The density of MgW (Cmmm) is to be brought to 10.628 g/cm³, with a tolerance of 0.020 g/cm³, by varying the biaxial strain in the (001) plane. All values are obtained from PBEsol calculations in VASP. Only a limited set of settings is available for the calculations, namely -1.5, -0.75, 0, +0.75 and +1.5 %.

A starting value of 10.376 g/cm³ is obtained at 0 %. It is known that stretching a crystal usually lowers its density. With the current value too low, the setting is therefore moved to -0.75 %, and 10.499 g/cm³ is obtained. If the last two points are joined by a straight line, the target is met at roughly -1.54 %. At -1.5 %, the nearest setting that can be used, the result is 10.626 g/cm³. The result agrees with the target within the tolerance, so the search is stopped after three runs.